Goal: among 14 films with (010) faces that contain oxygen, one with an electron affinity of 1.179 eV, within 0.200 eV. I run PBEsol in CP2K on the candidates one after the other. The crystal structures had been relaxed with r2SCAN before these calculations.

Earlier calculations give the following band gaps for the candidates:

```
candidate        crystal structure    film  band gap (eV)
LiBO2(010)                  P2_1/c  10.9 Å          5.334
MgZn2O3(010)                  Imm2  19.4 Å          1.400
Sc2HfGeO7(010)                  Cm   4.4 Å          3.305
LiHC2O2(010)                   P-1  14.1 Å          2.956
KClO3(010)                  P2_1/m   5.6 Å          5.552
NbVO5(010)                      Cm   9.2 Å          1.672
ZrHfO4(010)                     Pc  10.5 Å          4.045
Nb2O5(010)                    Pmmn   6.4 Å          1.808
YNbO4(010)                    C2/c  16.4 Å          3.372
TaNbO5(010)                 P2_1/m   5.7 Å          2.200
Na3In2CoO6(010)               C2/m   4.7 Å          0.291
TaVO5(010)                  P2_1/m   3.7 Å          1.828
MgHf2O5(010)                  Cmcm  10.3 Å          3.492
HfGeO4(010)                   Cmmm   6.6 Å          2.110
```

For films with (010) faces that contain oxygen, earlier results suggest that when the band gap is larger, the electron affinity is mostly smaller. That guides my next pick.

1. I started with HfGeO4(010) and got 5.336 eV.
2. To bring the value down I chose KClO3(010), whose band gap of 5.552 eV is larger. Its result is 1.328 eV.

Close enough to 1.179 eV. This is the one.